## Finding a target Young's modulus among crystals that contain nickel

Using EAM in LAMMPS 22 Jul 2025, we calculate the Young's modulus of 12 crystals that contain nickel one by one until one reaches 88.55 GPa, within 4.00 GPa. For each candidate, the volume per atom is already known from previous calculations:

\begin{tabular}{lr}
\hline
candidate & volume per atom (Å³) \\
\hline
CoNiPt (P3m1) & 12.2 \\
CoNiPt (I4mm) & 12.0 \\
NiAg (P3m1) & 14.5 \\
FeCoNiPt (Pm) & 11.8 \\
Co2Ni3Cu2 (Cm) & 11.2 \\
Al2NiPt5 (I4/mmm) & 14.5 \\
FeNi2Pt (F-43m) & 11.5 \\
NiAg9 (P-6m2) & 16.7 \\
CoNi2Pt2 (R3m) & 12.4 \\
FeNi2Pt (Pm) & 11.6 \\
Co2Ni9Pt (P-3m1) & 11.1 \\
Co3Ni3Cu2 (P4mm) & 11.2 \\
\hline
\end{tabular}

To choose among the candidates, we use what earlier results for crystals that contain nickel show: a larger volume per atom mostly comes with a lower Young's modulus.

The first calculation, for Co2Ni3Cu2, gives a Young's modulus of 188.27 GPa. The value is too high. A larger volume per atom should help, so NiAg9 (16.7 Å³) is next. Its result is 87.62 GPa. The search ends with this crystal, after two runs.